Finding the biaxial strain in the (100) plane that gives ScAl3O6 (Cm) the wanted density

The task here is to find the biaxial strain in the (100) plane at which ScAl3O6 (Cm) has a density of 3.539 g/cm³, allowing 0.004 g/cm³ either way. The calculations use WC in SIESTA 5.4.2. For this question, I am limited to 0, +1.2, +2.4 and +3.6 %.

A run at 0 % comes first, and it yields 3.575 g/cm³. My result is too high at this point. Since stretching a crystal usually lowers its density, the next setting should be +2.4 %. It gives 3.510 g/cm³. If I draw a straight line through the last two results, it meets the target near +1.3 %. I run the closest available setting, +1.2 %, and obtain 3.540 g/cm³. The result is close enough to the target, so I end the search after three runs.